We ask which of 11 crystals of space group P1 that contain chlorine has a band gap of 1.447 eV, within 0.070 eV, and calculate the band gap one candidate at a time with PBE+D3(BJ) in VASP. Each candidate already has a calculated formation energy, shown in the table.

```
candidate   formation energy (eV/atom)
SbI3Cl7F                         -0.77
ZrHfBr7Cl                        -1.68
YTaBr7Cl                         -1.52
HfTiBrCl7                        -1.76
ZrHfBr2Cl6                       -1.86
ZrHfBr6Cl2                       -1.71
Zr2Br3Cl5                        -1.81
ZrBr3Cl                          -1.70
ZrHfBr3Cl5                       -1.82
YTaBr2Cl6                        -1.69
SbI3Cl3F5                        -1.26
```

The choice follows a trend in earlier results for crystals of space group P1 that contain chlorine: a higher formation energy usually comes with a smaller band gap.

1. The first candidate is ZrHfBr6Cl2, and its band gap comes out as 2.864 eV.
2. Since the value lies above the target, we choose a higher formation energy and calculate SbI3Cl3F5 (-1.26 eV/atom), which gives 1.413 eV.

This crystal is the one the search looks for, so it ends here.